Search among crystals that contain arsenic for a prescribed minimum direct gap

LDA calculations in SIESTA are used to identify, among 11 crystals that contain arsenic, a crystal whose minimum direct gap equals 0.129 eV within 0.030 eV. One candidate is calculated at a time. Prior to these calculations, all structures were relaxed with HSE06. The table below lists the previously known mean atomic mass of each candidate.

| candidate | structure | mean atomic mass (u) |
|---|---|---|
| Al2BAs3 | Imm2 | 48.26 |
| ZnAl4As4Se | R3m | 55.20 |
| MgSnAsP | I2_12_12_1 | 62.23 |
| KMg4As2P | P4/mmm | 39.64 |
| Ca8Bi3AsO2 | Amm2 | 75.32 |
| Al4HgAs4Se | R3m | 68.72 |
| MgAl4As4Se | R3m | 51.09 |
| BaMg2As2 | P-3m1 | 67.16 |
| SrMg2As2 | P-3m1 | 57.21 |
| ZnInAsTe | R3m | 95.68 |
| CaAl4As4Se | R3m | 52.67 |

In previous results for crystals that contain arsenic, the mean atomic mass and the minimum direct gap tend to move in opposite directions, so a higher mean atomic mass is taken to indicate a smaller minimum direct gap when candidates are selected.

A value of 1.473 eV is obtained for KMg4As2P, the first candidate. As the result is too high, Ca8Bi3AsO2 is calculated next, its mean atomic mass of 75.32 u being higher. It yields 1.236 eV. Since this result is too high, a crystal with a higher mean atomic mass is selected next: ZnInAsTe, with 95.68 u, which gives 0.145 eV. This result is within the tolerance, so this crystal was identified as the one sought.